There are 9 crystals that contain gallium to choose from, and the goal is a band gap of 1.968 eV within 0.070 eV. Candidates are calculated in turn with r2SCAN in VASP 6.6.1. Earlier calculations already provide the formation energy of all candidates:

```
candidate,formation energy (eV/atom)
Y6ScGaN8 (R-3m),-1.76
MgGa2Se4 (I-42m),-0.92
Ga5BP2N4 (P3m1),-0.44
AlGa2InP4 (Cm),-0.51
LiGa2Ni (Heusler),-0.39
Y2GaTlO6 (R3),-2.61
AlGaPN (Pmc2_1),-0.72
Al4GaSb5 (Imm2),-0.25
AlGa6As4N3 (R3m),-0.25
```

The choice follows a trend seen in earlier results for crystals that contain gallium: those with a higher formation energy mostly have a smaller band gap.

The first candidate is AlGa6As4N3, with a band gap of 0.000 eV. To bring the value up, the next candidate has a lower formation energy: Y2GaTlO6 (-2.61 eV/atom). The result is 2.004 eV. That result is within the tolerance of the target, so this is the crystal the search was after.